## TaCu3Se4 (P-43m): finding the strain along [111] under uniaxial stress that gives the wanted birefringence

At what strain along [111] under uniaxial stress does the birefringence of TaCu3Se4 (P-43m) reach 0.0078, within 0.0010? We answer this with r2SCAN calculations in the unnamed code. Only a fixed set of settings can be run: 0, +0.8, +1.6 and +2.4 %.

We start at 0 %. The result is 0.0000. The first run sat at one end of the settings, and the value was too low. There is nowhere to go but the other way. So the next run uses +0.8 %, which gives 0.0084. That falls within the tolerance. We are done after two runs. For exactly 0.0078, we would need about +0.743 %, by interpolation between the runs.